The aim is to find, among 8 crystals of four elements, a crystal whose formation energy is −2.34 eV/atom to within 0.09 eV/atom. The formation energy was computed with LDA in VASP 6.6.1, one candidate at a time. The following table lists the volume per atom of each candidate, taken from earlier calculations.

```
candidate            volume per atom (Å³)
Al2Ag2TeSe3 (C2)                     24.8
Mn6GaAgN2 (Fm-3m)                    10.2
Sb2TeSeS (R3m)                       26.2
RbGaCuP2 (P-4m2)                     23.1
Sr2MnCoO6 (P4/mmm)                   10.4
In2CuAgPt4 (P4/mmm)                  15.4
Mg4ZnCdO6 (P2/m)                      9.7
SrAl2PbO6 (R32)                      10.3
```

The choice is guided by earlier results for crystals of four elements: those with a larger volume per atom mostly also have a higher formation energy.

The search begins with SrAl2PbO6. Its formation energy is −2.75 eV/atom.

Since the result is too low, we moved to a larger volume per atom and calculated Sr2MnCoO6 (10.4 Å³), obtaining −2.38 eV/atom.

The search is complete: this is the crystal being looked for.